Calculations with HSE06 in VASP were made for one candidate after another, to find among 14 sheets that contain selenium one with an electron affinity of 5.082 eV within 0.080 eV. The crystal structures had been relaxed beforehand with PBE+D3(BJ). The following table gives the band gap of the candidates, as found in earlier calculations.

```
candidate                            form  band gap (eV)
WSe2                             3 layers          1.592
HfSnSe2S2                        2 layers          0.177
LiHf2CuSe5                       2 layers          1.087
ZrHfSe4                          4 layers          0.888
Bi2TeSe2                     single layer          1.367
PtSe2                        single layer          1.913
InBiTeSe2                    single layer          0.965
InSe        turned 180°, Se over a hollow          1.714
ZrSn3Se8                         2 layers          0.870
Bi2Se2S                          2 layers          0.953
ZrHf3Se4S4                   single layer          1.366
Sb4Se3S3                     single layer          1.070
WMoSe4                           2 layers          1.684
ZrSe2                        single layer          1.061
```

For sheets that contain selenium, earlier results showed that the electron affinity was mostly smaller where the band gap was larger. The search made use of this. The search started with Bi2Se2S, for which the result was 4.978 eV. A result that low called for a smaller band gap. The next candidate, ZrSn3Se8, with a band gap of 0.870 eV, gave 5.654 eV. This was too high, so a crystal with a larger band gap came next: ZrHfSe4, with 0.888 eV. It gave 5.043 eV. This was the crystal that had been looked for, and the search ended.